The biaxial strain in the (0001) plane is varied until the refractive index of SiGe3O8 (R-3) equals 2.22 to within 0.01. Each run is a calculation with PBEsol in Quantum ESPRESSO 7.5. The set of admissible settings is restricted to -2.4, -1.2, 0 and +1.2 %.

The first run, at 0 %, gives 2.27. As the value is too high and its dependence on the setting is not yet known, the next run is made at +1.2 %, with the result 2.31. A straight line through the last two runs reaches the target at about −1.5 %. The nearest available setting is −1.2 %, which gives 2.24. Fitting a straight line to the two most recent runs gives an estimate of about −1.9 %. The nearest setting that can be used is −2.4 %, where the result is 2.22. This is sufficiently close to 2.22, and the search concludes at this point.